We sought to identify which of 12 films that contain arsenic has an ionisation energy of 5.26 eV, to within 0.02 eV, by calculating the ionisation energy of one candidate at a time with PBEsol in VASP. The geometries were taken from earlier relaxations performed with PBE.

Earlier calculations provide the band gap of each candidate. These are collected in the following table.

<table>
<tr><th>candidate</th><th>crystal structure</th><th>film</th><th>band gap (eV)</th></tr>
<tr><td>Ga3AlAs4(010)</td><td>Cm</td><td>10.2 Å</td><td>1.219</td></tr>
<tr><td>GaAs(110)</td><td>zinc blende</td><td>22.4 Å</td><td>0.497</td></tr>
<tr><td>Al2SbAs(11-20)</td><td>R3m</td><td>8.5 Å</td><td>0.871</td></tr>
<tr><td>Ga3SbAs2(11-20)</td><td>P3m1</td><td>8.4 Å</td><td>0.820</td></tr>
<tr><td>AlGaSbAs(11-20)</td><td>P3m1</td><td>6.3 Å</td><td>0.432</td></tr>
<tr><td>AlInSbAs(11-20)</td><td>R3m</td><td>6.5 Å</td><td>0.208</td></tr>
<tr><td>GaIn2As2P(11-20)</td><td>P3m1</td><td>4.2 Å</td><td>1.619</td></tr>
<tr><td>Na3AsS4(001)</td><td>P-42_1c</td><td>18.0 Å</td><td>1.603</td></tr>
<tr><td>GaIn2SbAs2(100)</td><td>Imm2</td><td>8.8 Å</td><td>0.828</td></tr>
<tr><td>ZnGeAsP(11-20)</td><td>R3m</td><td>8.0 Å</td><td>0.243</td></tr>
<tr><td>Al4SbAsP2(010)</td><td>Cm</td><td>10.1 Å</td><td>0.648</td></tr>
<tr><td>Al3AsN2(100)</td><td>Imm2</td><td>4.9 Å</td><td>0.949</td></tr>
</table>

Among films that contain arsenic, earlier results show that a larger band gap generally goes with a higher ionisation energy. This trend guided the choice of candidates.

For the first candidate, AlGaSbAs(11-20), the calculation gave 5.10 eV. With the result below the target, the search moved to Al4SbAsP2(010), whose band gap is larger at 0.648 eV, and obtained 5.25 eV. As the value lies within the tolerance, this is the crystal sought, found after two runs.